### Minimum direct gap across crystals that contain germanium: finding a suitable candidate

Target: a minimum direct gap of 0.742 eV, within 0.100 eV. Candidates: 10 crystals that contain germanium. Method: PBE in CP2K 2026.2, one crystal per run.

From earlier calculations, the mean nearest-neighbour distance of each candidate is already known:

```
candidate            mean nearest-neighbour distance (Å)
SiGeO4 (P-3m1)                                     1.662
CaGeCS (Pmm2)                                      2.216
BaZrGe2O7 (Imma)                                   2.021
HfSi2GeO8 (Cmm2)                                   1.833
SiGeO4 (Imm2)                                      1.651
SiGe (P2_1/m)                                      2.396
Ti3Pt3SiGe2 (I-4m2)                                2.574
Hf3GeO8 (Cmmm)                                     2.002
Ge2SnN4 (Pm)                                       1.892
ZnCdGe2O6 (R3)                                     1.956
```

Among crystals that contain germanium, a larger mean nearest-neighbour distance has mostly gone with a smaller minimum direct gap in earlier results, and this guides which candidate to try next.

The first candidate is SiGeO4 (Imm2), and its minimum direct gap comes out at 3.761 eV. That is above the target, so the next candidate should have a larger mean nearest-neighbour distance: SiGe, whose mean nearest-neighbour distance is 2.396 Å. It gives 0.673 eV. That result is within the tolerance, so this crystal is the one sought.